Finding the pressure that gives NaSn2As2 (R-3m) a chosen lattice parameter a

The task is to find the pressure at which NaSn2As2 (R-3m) has a lattice parameter a of 3.970 Å, within 0.004 Å. The calculations use PBEsol in VASP. Results can be obtained at 0, 1, 2 and 3 GPa only.

The first run is at 2 GPa and gives 3.961 Å. So far the value is too low. It is known that pressure usually shortens the lattice parameters. This points to 1 GPa as the next setting. The result is 3.981 Å. The settings 1 GPa and 2 GPa are neighbours. The target 3.970 Å lies between their results. Neither result is within the tolerance. The closest is 2 GPa, with 3.961 Å. A straight line between the two results reaches 3.970 Å at about 1.5 GPa.